### Finding the share of S replaced by Se that gives Zn2CdHgS4 (Pm) a target lattice parameter b

The study seeks the share of S replaced by Se at which Zn2CdHgS4 (Pm) has a lattice parameter b of 4.0055 Å, within 0.0100 Å. We run PBEsol in the unnamed plane-wave code to find it. Runs are available at 0, 25, 50, 75 and 100 % and at no other setting.

The first run, at 100 %, gives 4.1416 Å. With the first run at an end setting already too high, the search continues in the one direction left open. It tries 50 % and obtains 4.0440 Å. A straight line through the last two runs reaches the target at about 30 %. The nearest available setting, 25 %, gives 3.9847 Å. Settings 25 % and 50 % are neighbours, and their results enclose the target of 4.0055 Å. Neither result lies within the tolerance, so the search stops without a match. The nearest result belongs to 25 % (3.9847 Å), and a straight line between the two reaches 4.0055 Å at roughly 34 %.